# Choice of a crystal among crystals of space group R-3m by mean nearest-neighbour distance

A mean nearest-neighbour distance of 2.55 Å, within 0.03 Å, is the target for a search among 10 crystals of space group R-3m. The calculations use SevenNet-l3i5+D3(BJ) in SevenNet, one candidate after another. For each candidate, the mean atomic mass is already available:

| candidate | mean atomic mass (u) |
|---|---|
| Cs2CdSe2O6 | 57.47 |
| Ta2Mo2O11 | 48.65 |
| YSc4N5 | 33.88 |
| As | 74.92 |
| RbNaI2O8 | 40.85 |
| V2Mo2O11 | 31.32 |
| Tl2O | 141.59 |
| Zr3Hf2O10 | 52.71 |
| Ba3Ta2O8 | 69.38 |
| Nb2Mo2O11 | 36.91 |

For crystals of space group R-3m, earlier results link a higher mean atomic mass to a larger mean nearest-neighbour distance in most cases. The choice of the next candidate follows this trend.

First comes RbNaI2O8. Its mean nearest-neighbour distance is 1.94 Å.

To raise the result, a crystal with a higher mean atomic mass is taken: Tl2O (141.59 u). Its result is 2.56 Å.

The result lies within the tolerance, so this crystal is the one sought. The search took two runs.